## Matching a required volume per atom of Si5Ge3C2 (I-4m2) through the biaxial strain in the (001) plane

The question was at which biaxial strain in the (001) plane Si5Ge3C2 (I-4m2) would have a volume per atom of 17.833 Å³, to within 0.030 Å³. Calculations with GFN1-xTB in tblite were used to answer it. Runs were possible only at the settings 0, +1, +2 and +3 %, so the calculations were limited to these values.

At 0 %, the first calculation gave 17.497 Å³.

At this point the value was too low. From physics, stretching a crystal usually gives it more volume. Following this, +1 % was run next and gave 17.674 Å³.

From a straight line through the two most recent runs, the target lay at about +1.9 %. The next run was made at +2 %, the nearest available setting, and gave 17.846 Å³.

This result was close enough to the target of 17.833 Å³, and the search was stopped after three runs.